The aim is to find the biaxial strain in the (0001) plane at which the density of TaSiC2 (P3m1) reaches 7.750 g/cm³, within 0.010 g/cm³. This is determined from PBE calculations in VASP. No runs can be made at settings other than 0, +0.5, +1 and +1.5 %.

At 0 %, the first calculation gives 7.824 g/cm³.

The next run uses +1 % and gives 7.716 g/cm³. It was chosen because the value so far is too high and stretching a crystal usually lowers its density.

A linear estimate based on the last two runs gives roughly +0.69 %. The next run uses +0.5 %, nearest to that, and yields 7.771 g/cm³.

None of the available settings reaches 7.750 g/cm³ within the tolerance. The target lies between the results of the adjacent settings +0.5 % and +1 %, and +0.5 % is the closer of the two at 7.771 g/cm³. Linear interpolation gives an estimate of about +0.69 %.